Among 13 crystals that contain ruthenium, we look for one whose Fermi velocity is 6.847 ×10⁵ m/s, allowing 0.200 ×10⁵ m/s. Each candidate's Fermi velocity is calculated in turn using PBEsol in CP2K. All structures had been relaxed with PBE before the properties were calculated with a different method.

The table below gives the mean atomic mass of each candidate, which is already known.

```
candidate,structure,mean atomic mass (u)
ZrCrRu2,P4/mmm,86.3
IrRu,P4/mmm,146.6
ZrNbRu2,P4/mmm,96.6
AlRu,CsCl type,64.0
ZrRu2Mo,P4/mmm,97.3
Ir2Ru,CdI2 type,161.8
ScHfRu2,P4/mmm,106.4
CoNiRu,Imm2,72.9
AlRuW,P3m1,104.0
IrRu,WC type,146.6
TaNbRu2,P4/mmm,119.0
TiTaRu2,P2/m,107.7
FeRu,R-3m,78.5
```

For crystals that contain ruthenium, earlier results indicate that the mean atomic mass and the Fermi velocity mostly rise together, with a higher mean atomic mass going with a higher Fermi velocity. We let this guide the search.

1. The search starts with TiTaRu2, for which the result is 4.800 ×10⁵ m/s.
2. Since the result is below the target, we turn to a crystal with a higher mean atomic mass, namely IrRu (P4/mmm) (146.6 u). It gives 6.768 ×10⁵ m/s.

This is the crystal we were looking for, so the search ends here after two runs.